We search among 15 crystals of three elements for a crystal with a minimum direct gap of 5.03 eV, within 0.20 eV. We calculate the minimum direct gap for one candidate at a time with PBEsol+D3 in GPAW.

For each candidate, the mean nearest-neighbour distance is known from earlier calculations, as the following table shows.

| candidate | mean nearest-neighbour distance (Å) |
|---|---|
| CsPbCl3 (cubic perovskite) | 3.0223 |
| Al2SeS (P-3m1) | 2.3744 |
| AlGa2As3 (I-4m2) | 2.4477 |
| BaSnO3 (cubic perovskite) | 2.2258 |
| Ga2TeSe (P-3m1) | 2.4898 |
| GaBiS3 (R3c) | 2.4565 |
| GaAlAs2 (P-4m2) | 2.4474 |
| Si2N2O (Cmc2_1) | 1.6758 |
| Ga2TeSe (P3m1) | 2.4903 |
| Ga3AlAs4 (P3m1) | 2.4476 |
| Al3AsP2 (P3m1) | 2.3732 |
| ZnAl2S4 (spinel) | 2.3227 |
| RbClF2 (R-3m) | 2.1083 |
| CaSO4 (F-43m) | 1.5984 |
| AlGa2N3 (Cm) | 1.9207 |

The choice of candidates follows a trend seen in earlier results for crystals of three elements. In these, a larger mean nearest-neighbour distance usually comes with a smaller minimum direct gap.

We start with GaAlAs2 and obtain a minimum direct gap of 1.09 eV. Since the result is too low, the next candidate has a smaller mean nearest-neighbour distance. CaSO4 (1.5984 Å) gives 5.20 eV. The crystal thus meets the target of 5.03 eV, and no further candidate is needed.